Determination of the pressure at which V (bcc) attains a target product of resistivity and mean free path

The aim was to find the pressure at which the product of resistivity and mean free path of V (bcc) reached 3.388 ×10⁻¹⁶ Ω m² within 0.010 ×10⁻¹⁶ Ω m². This was determined from PW91 calculations in Elk. These calculations were performed on structures previously relaxed with PBE. The grid of settings comprised 0, 5, 10 and 20 GPa only.

Starting at 0 GPa, we obtained 3.468 ×10⁻¹⁶ Ω m².

The starting run was made at the end of the available range, and its value was too high. Only settings on one side were left, and 5 GPa was tried next. It gave 3.384 ×10⁻¹⁶ Ω m².

With this result inside the tolerance, the search ended.

Interpolation between the runs placed exactly 3.388 ×10⁻¹⁶ Ω m² at about 4.76 GPa.